The target was a uniaxial stress of 3.4 GPa for Ga3AlN4 (Cm), with a tolerance of 0.7 GPa, and the setting to find was the strain along [001] under uniaxial stress. All runs used PET-OMAD-S in UPET. Runs were possible at -2.4, -1.2, +1.2 and +2.4 % and at no other settings.

My first run was at -1.2 %. It gave -3.3 GPa. With the result too low, I used the fact that more stretching needs more tensile stress to pick the side of the next step. +1.2 % gave 3.4 GPa. Since that was close enough to 3.4 GPa, no further runs were needed.